Using LAK in VASP, the biaxial strain in the (0001) plane was adjusted from run to run to bring the minimum direct gap of Si6SnC7 (R3m) to 3.235 eV, within 0.007 eV. Before these calculations, all geometries had been optimised using r2SCAN. The available settings are limited to 0, +1, +2 and +3 %.

Run 1 is at +1 % and gives 3.183 eV. Being too low, the first result leaves the direction open. A second run at 0 % returns 3.115 eV. From a linear estimate the target should lie at roughly +1.8 %. The run is made at +2 %, the closest available setting, and returns 3.232 eV. As this is close enough to the target of 3.235 eV, no further runs were needed.